Aim: find the biaxial strain in the (001) plane at which Zr2HfCN2 (I4mm) has a density of 8.6 g/cm³, within 0.1 g/cm³. Method: PW91, run in SIESTA 5.4.2. Runs are possible only at 0, +0.8, +1.6 and +2.4 %.

A first run is made at 0 %. It gives 9.0 g/cm³.

The value so far is too high. Since stretching a crystal usually lowers its density, the next setting is +1.6 %, on the side this points to. It gives 8.8 g/cm³.

The step was in the right direction but fell short. A run at +2.4 % gives 8.6 g/cm³.

This lies close enough to the target of 8.6 g/cm³, and the search stops after three runs.